The aim is to find the biaxial strain in the (001) plane at which FeNi (P4/mmm) has a maximum atomic spin moment of 2.466 μB to within 0.010 μB, using LDA in VASP. Relaxation of the structures had been done with PBEsol ahead of these runs. The settings open to us are limited to -2.4, -1.2, 0, +1.2 and +2.4 %.

Starting at 0 %, we obtain 2.413 μB. That is too low, and one run does not show which way to go, so we tried +1.2 % next, which gives 2.468 μB. That falls within the tolerance, which ends the search after two runs. Interpolated between the runs, +1.16 % would give 2.466 μB exactly.